# Finding the pressure at which H4C9N2O (C2/m) reaches a target lattice parameter b

For H4C9N2O (C2/m), we look for the pressure that gives a lattice parameter b of 15.8571 Å within 0.0100 Å. Each run is a calculation with HSE06+D3 in VASP 6.6.1. Runs are available at 0, 0.5, 1, 1.5 and 2 GPa and at no other settings.

The run at 0 GPa serves as a starting point and gives 15.9192 Å. It is known that pressure usually shortens the lattice parameters. With the present value too high, the search therefore continues with 1 GPa, and the result is 15.7955 Å. A linear estimate from the last two runs places the target near 0.50 GPa. We therefore run at 0.5 GPa, the closest setting available, and obtain 15.8511 Å. This result lies within the tolerance of the target, and the search ends here.